Calculations with PBE in Quantum ESPRESSO 7.5 were used to find the share of Na replaced by Li giving NaI (rock salt) a volume per atom of 29.35 Å³, within 0.40 Å³. The set of settings was fixed in advance at 0, 25, 75 and 100 %, so runs could be made at these values only.

The run at 25 % came first and gave 33.18 Å³. The result exceeded the target, but a single run gave no direction. A second run at 100 % gave 27.26 Å³. A linear estimate from the last two runs put the target at about 74 %. The run was made at 75 %, the nearest available, and gave 29.43 Å³. With this the target was reached within the tolerance. The search took three runs in total.